At which share of Ge replaced by C does the density of SiGe4Sn3 (P-43m) come to 6.070 g/cm³, within 0.050 g/cm³? We determine this with PET-OMat-S in UPET 0.3.1. Only the settings 0, 25, 50, 75 and 100 % are open to calculation.

At 25 %, the first run yields 5.333 g/cm³. Since the result is too low and one run does not fix the direction, a second run follows at 50 %. It gives 5.605 g/cm³. From a linear estimate through the last two runs, the target lies at about 93 %. The closest setting we can use is 100 %, which gives 6.099 g/cm³. With this value inside the tolerance, no further run is needed.